## Search among crystals that contain magnesium for a crystal with a specified elastic constant C13

From 12 crystals that contain magnesium, a crystal with an elastic constant C13 of 30.5 GPa, within 3.0 GPa, was sought. Each candidate was calculated individually with MACE-MPA-0+D3(BJ) in MACE 0.3.16.

For each candidate, the mean nearest-neighbour distance was already available from earlier calculations and is listed here.

```
candidate	mean nearest-neighbour distance (Å)
Mg2GeSnO6 (R3)	1.962
Mg3SeO6 (R-3)	1.885
CaMgPI (R3m)	2.783
Mg4ZnO5 (I4/mmm)	2.102
CaMgPBr (R3m)	2.715
MgZnSe2 (P6_3mc)	2.488
MgZn3CdTe5 (R3m)	2.685
Li2MgTa2O7 (I4/mmm)	2.029
Mg2PBr (P-6m2)	2.602
Mg3Zn4CdO8 (P3m1)	1.987
MgZn3CdO5 (R3m)	1.999
CaMgPCl (R3m)	2.667
```

Candidates were selected using the trend found earlier for crystals that contain magnesium: a larger mean nearest-neighbour distance mostly came with a lower elastic constant C13. The search began with Mg2GeSnO6, which gave 112.8 GPa. The next candidate, CaMgPI, was chosen for its larger mean nearest-neighbour distance of 2.783 Å, because the previous value was too high. It gave 26.1 GPa. The straight line through the previous two results reached the target at a mean nearest-neighbour distance of about 2.741 Å. Among those left, CaMgPBr was nearest, at 2.715 Å, and its result was 24.7 GPa. With CaMgPBr, the value departed from the target, contrary to the guide. Since the mean nearest-neighbour distance was evidently not the only influence, more candidates were tried. Since the value fell short of the target, the next candidate had a smaller mean nearest-neighbour distance. This was CaMgPCl (2.667 Å), which gave 23.2 GPa. The result of CaMgPCl did not follow the expected trend and moved away from the target. This indicated that the mean nearest-neighbour distance did not account for everything, and the search proceeded. The next candidate, Mg2PBr, was chosen for its smaller mean nearest-neighbour distance of 2.602 Å, because the previous value was too low. It gave 28.4 GPa. This crystal was therefore the one sought, and the search ended.